LuH2 (fluorite): choice of share of Lu replaced by Ti for a target lattice parameter a

This entry looks for the share of Lu replaced by Ti at which LuH2 (fluorite) has a lattice parameter a of 4.81 Å, within 0.03 Å. The runs use PBEsol in VASP. The choice of setting is limited to 0, 25, 50, 75 and 100 %.

At 75 %, the first result is 4.52 Å. The value lies below the target. A second point is needed. At 100 %, the result is 4.38 Å.

A straight line through the last two runs reaches the target at about 23 %. The nearest available setting is 25 %. It gives 4.81 Å. This is within the tolerance of the target. The search ends.